Search over pressure for a target mean nearest-neighbour distance of Nb3P (I-42m)

This search looked for the pressure that brought the mean nearest-neighbour distance of Nb3P (I-42m) to 2.5238 Å, within 0.0030 Å, using PET-OMat-S calculations in UPET 0.3.1. The settings open to the runs were limited to 0, 5, 10 and 20 GPa.

The first calculation was done at 0 GPa and gave 2.5938 Å. At this point the result was too high. It is known that pressure usually brings the atoms closer together, so the search moved to 10 GPa. This gave 2.5561 Å. A straight line through the last two runs reached the target at about 18.6 GPa. The nearest available setting was 20 GPa, which gave 2.5249 Å. The result matched the target of 2.5238 Å within the tolerance, and no further runs were made.